At what pressure does the mean nearest-neighbour distance of CsYO2 (P6_3/mmc) come to 2.468 Å, within 0.002 Å? This is answered by calculations with PBEsol, carried out in VASP 6.6.1. Within this data set, results can only be looked up at 0, 1.5, 3, 4.5 and 6 GPa.

The first run, at 0 GPa, gives 2.492 Å. So far the value is too high. It is known that pressure usually brings the atoms closer together. This points to 1.5 GPa as the next setting, and the run there gives 2.479 Å. A linear estimate from the last two runs gives about 2.8 GPa. The next run is therefore at 3 GPa, the nearest available setting, and the result is 2.468 Å. This meets the target of 2.468 Å within the tolerance. The search took three runs in total.